Finding a target minimum direct gap among crystals of space group P-4m2

I looked for a crystal with a minimum direct gap of 3.187 eV, within 0.100 eV, among 12 crystals of space group P-4m2, working through them one at a time with HSE06@PBE in GPAW. I should add that the structures used here had already been relaxed with PBEsol. The mean atomic mass was known beforehand for all candidates, and I have listed it in the table below.

| candidate | mean atomic mass (u) |
|---|---|
| AlIn3As4 | 83.9 |
| Zn3HgS4 | 65.6 |
| Y2I2NCl | 80.2 |
| AlGa7As8 | 69.7 |
| Ba2Na2H3F3 | 38.1 |
| B2SbP | 43.6 |
| ZrHf3O8 | 62.9 |
| MgCd3Te4 | 109.0 |
| ZrHf3Se8 | 104.9 |
| ZrHfS4 | 66.3 |
| ZrHf3S8 | 73.6 |
| AlGa7N8 | 39.2 |

Since earlier results for crystals of space group P-4m2 show that a higher mean atomic mass mostly comes with a smaller minimum direct gap, I let this guide the choice.

1. I started with Zn3HgS4, whose minimum direct gap came out at 2.256 eV.
2. The value fell short, so I went on to B2SbP, whose mean atomic mass of 43.6 u is lower. It came out at 1.220 eV.
3. Contrary to the rule of thumb, B2SbP took the value further from the target, which shows that the mean atomic mass does not decide everything. The search went on nonetheless. Being too low, the result pointed to a crystal with a lower mean atomic mass. That was Ba2Na2H3F3, at 38.1 u, with a result of 4.684 eV.
4. From a straight line through the last two results I estimated a mean atomic mass of about 40.5 u, and AlGa7N8, at 39.2 u, was the closest one still untried. Its result was 3.251 eV.

This time the result was 3.251 eV for AlGa7N8, close enough to 3.187 eV, and four runs had been enough.